We want to find the pressure at which HfNb2N3 (P2/m) has a lattice parameter a of 5.3972 Å, to within 0.0040 Å. The calculations use WC in SIESTA. In this set of calculations, runs are possible at 0, 5, 10 and 15 GPa and nowhere in between.

We start at 0 GPa and get 5.4555 Å. So far the result is too high. We know that pressure usually shortens the lattice parameters. That points us to 5 GPa, and this run gives 5.4254 Å. From a linear estimate, the target should lie near 9.7 GPa. The closest setting available is 10 GPa, giving 5.3987 Å. This is within the tolerance, and no further runs are needed.